For BeCdNCl (P3m1), the pressure is changed until the lattice parameter a comes to 3.2819 Å, within 0.0100 Å. Method: LDA. Program: Quantum ESPRESSO. Runs are available only at 0, 5, 10 and 20 GPa.

The search starts at 0 GPa. The result is 3.5392 Å. The value is too high, and pressure usually shortens the lattice parameters. So 10 GPa comes next. It gives 3.3972 Å. A straight line through the last two runs reaches the target at about 18.1 GPa. The nearest setting available is 20 GPa. It gives 3.2823 Å. This is within the tolerance. The search ends.